Which of the 11 point defects in crystals that contain nitrogen reaches a defect formation energy of 1.9 eV, within 0.4 eV? To answer this, PET-OMat-S calculations in UPET are run for one candidate at a time.

From earlier calculations, the maximum shifts of a host atom of the candidates are as follows.

```
candidate   crystal structure                                                                               defect  max. shift of a host atom (Å)
Al4PN3                     Pm  Al vacancy (site 4 of 4), +1.5% biaxial strain in the (001) plane, cell of 31 atoms                           0.53
GaAl3N4                 P-43m                                                     H interstitial, cell of 33 atoms                           0.15
GaBN2                    P3m1                                                   B-on-Ga antisite, cell of 36 atoms                           0.23
Sc4GaN5                  R-3m                                           Sc vacancy (site 2 of 2), cell of 39 atoms                           0.12
HfSi3Ge2N8                 C2                                                         Ge vacancy, cell of 27 atoms                           1.20
Ga2InN3                    Cm                                           Ga vacancy (site 1 of 4), cell of 23 atoms                           0.26
Sc2InN3                  C2/m                                                  Sc-on-In antisite, cell of 24 atoms                           0.08
HfSi2N4                    Pm                                            N vacancy (site 8 of 8), cell of 27 atoms                           0.08
InN                  wurtzite                                                    In interstitial, cell of 37 atoms                           1.05
ZrHf2CN2                 Imm2                                                          C vacancy, cell of 29 atoms                           0.09
TaNb3PN3                   Pm                                                     H interstitial, cell of 33 atoms                           0.05
```

Guiding the choice is a trend seen in earlier results for point defects in crystals that contain nitrogen, where a larger maximum shift of a host atom mostly goes with a higher defect formation energy.

First in line is the Ge vacancy in HfSi3Ge2N8, whose defect formation energy is 5.1 eV. Too high. Next comes the Al vacancy in Al4PN3, whose maximum shift of a host atom is smaller, at 0.53 Å, and its result is 5.9 eV. Contrary to expectation, the value for the Al vacancy in Al4PN3 is further from the target, showing that the maximum shift of a host atom is not the only factor. The search continues from here. With the result too high, the Sc vacancy in Sc4GaN5 is chosen for its smaller maximum shift of a host atom of 0.12 Å. It yields 8.7 eV. This does not follow the rule of thumb: the Sc vacancy in Sc4GaN5 lies further from the target than before, so more than the maximum shift of a host atom is involved. The search continues. With the result too high, the H interstitial in TaNb3PN3 is chosen for its smaller maximum shift of a host atom of 0.05 Å. It yields 0.5 eV. This is too low, so a crystal with a larger maximum shift of a host atom is next: the C vacancy in ZrHf2CN2, with 0.09 Å. It gives 2.1 eV. With this result, the crystal sought has been found.